We look for the pressure at which the volume per atom of RuGe (P2_13) reaches 13.667 Å³ within 0.020 Å³, and answer this with LDA calculations in Quantum ESPRESSO 7.5. Calculations are possible at 0, 2, 4 and 8 GPa and at no intermediate or further settings.

At 4 GPa, the first run yields 13.555 Å³. So far the result is too low, and pressure lowers the volume per atom. The search therefore continues with 0 GPa and obtains 13.808 Å³. From a linear estimate through the last two runs, the target lies at about 2.2 GPa. The closest setting we can use is 2 GPa, which gives 13.677 Å³. This lies within the tolerance of the target, so the search ends.